This page tracks a search: what shear strain between [1-100] and [11-20] brings the band gap of HfSnS4 (P3m1) to 0.967 eV, to within 0.006 eV? The calculations use LDA in FLEUR. The crystal structures used here are relaxed beforehand with r2SCAN+D3(BJ). Only 0, +0.75, +1.5 and +2.25 % are available as settings for the runs.

We start at 0 % and get 0.999 eV.

We begin at the edge of the range and get a value that is too high. This leaves one direction open, so we continue with +0.75 % and obtain 0.970 eV.

This lies within the tolerance, so the search stops here after two runs.